To find the pressure at which SrO (rock salt) had a density of 5.36 g/cm³, within 0.03 g/cm³, a series of PBEsol calculations was run in CP2K 2026.2. Runs could be performed only at 0, 3, 6 and 12 GPa.

At 3 GPa, the first run gave 5.22 g/cm³.

The result up to this point had been too low. As pressure raises the density, 6 GPa lay on the side that should correct this, and it gave 5.36 g/cm³. Since this fell within the tolerance, the search stopped after two runs.